We have 9 sheets that contain gallium and want one whose band gap is 2.3 eV, plus or minus 0.1 eV. One candidate at a time, we calculate it with r2SCAN in VASP.

We can start from what earlier calculations tell us, namely the mean nearest-neighbour distance of each candidate:

| candidate | mean nearest-neighbour distance (Å) |
|---|---|
| Ga8Te3Se5 | 2.4844 |
| GaSnSbS4 | 2.6437 |
| GaBi2SbTe6 | 2.9117 |
| Ga6TeSe5 | 2.4567 |
| Al5GaTe3Se3 | 2.5064 |
| Ga4Se3S | 2.4132 |
| GaSnBiTe4 | 2.9921 |
| Ga2InSe2S | 2.4322 |
| GaIn3Se4 | 2.5779 |

Earlier results for sheets that contain gallium show that those with a larger mean nearest-neighbour distance mostly have a smaller band gap. That gives us a way to choose the next candidate. For the first run we take Al5GaTe3Se3 and get 2.1 eV. We're under the target, so the next candidate should have a smaller mean nearest-neighbour distance. Ga6TeSe5 has 2.4567 Å, and it comes out at 2.2 eV. So this crystal is the match, and the search ends after two runs.